# How the band gap of GaP (wurtzite) depends on strain along [1-100] under uniaxial stress: status of the search

For GaP (wurtzite), I want to know at which strain along [1-100] under uniaxial stress the band gap equals 1.227 eV to within 0.008 eV. I run ABINIT with WC at a series of settings to find out. The starting point was a set of structures relaxed earlier with PBEsol. I have set up calculations at 0, +0.5, +1 and +1.5 % only. Settings between these values are not possible.

I started at 0 %, which gives 1.285 eV. Since the first value, taken at one end of the available settings, was too high, the remaining candidates all lie on a single side. Next comes +0.5 %, and it gives 1.232 eV. This meets the target within the tolerance, so I concluded the search after two runs.